To find the share of Ba replaced by Pb giving Ba3PdO4 (I4/mmm) a mean nearest-neighbour distance of 2.2570 Å (tolerance 0.0030 Å), a series of r2SCAN calculations was carried out in VASP. The settings open to calculation are limited to 0, 33.3, 66.7 and 100 %.

Starting at 100 %, the result is 2.2498 Å.

A value below the target from the first run, taken at an end of the range, leaves only one direction open. Next in that direction is 66.7 %, with a result of 2.2658 Å.

No setting meets the tolerance. The target of 2.2570 Å lies between the results for the neighbouring settings 66.7 % and 100 %, but neither is close enough. The nearer is 100 %, with 2.2498 Å, and a straight line between the two results reaches the target at about 85 %.